We search 11 crystals that contain sulfur for a minimum direct gap of 2.778 eV, within 0.090 eV. Candidates are calculated one by one with PBE0@PBE in GPAW. PBEsol was used for the relaxation that preceded these calculations.

As a guide, here is the known mean atomic mass of every candidate.

\begin{tabular}{lrr}
\hline
candidate & structure & mean atomic mass (u) \\
\hline
K3NaS2O8 & P-3m1 & 23.74 \\
MgCdS2 & P-4m2 & 50.21 \\
Zn4TeS3 & P3m1 & 60.66 \\
CdZnS2 & R3m & 60.48 \\
Cd3SeS2 & I-4m2 & 80.05 \\
Zn4SeS3 & Pm & 54.58 \\
Na4SiCS6 & C2 & 27.03 \\
Li5PS4Cl2 & Amm2 & 22.07 \\
CdZnS2 & P6\_3mc & 60.48 \\
RuS2 & Pnnm & 55.06 \\
Y3AlCdS7 & P6\_3 & 52.54 \\
\hline
\end{tabular}

A guide for crystals that contain sulfur: when the mean atomic mass is higher, the minimum direct gap is mostly smaller. Earlier results show this.

First comes K3NaS2O8, with a result of 8.312 eV. We need to come down, so we choose Cd3SeS2, whose mean atomic mass is higher, at 80.05 u. This gives 2.476 eV. The result falls short of the target, so a lower mean atomic mass is needed. Zn4TeS3 has 60.66 u and gives 1.869 eV. The result for Zn4TeS3 went the wrong way. The mean atomic mass does not fully control the result. The search continues. Since the value is too low, the next candidate has a lower mean atomic mass. That is MgCdS2, with 50.21 u. Its result is 3.858 eV. Assuming a straight line through the last two results, the target lies at a mean atomic mass of about 55.88 u. We pick RuS2, whose mean atomic mass of 55.06 u is closest, and get 2.795 eV. RuS2 meets the target with 2.795 eV, after five runs.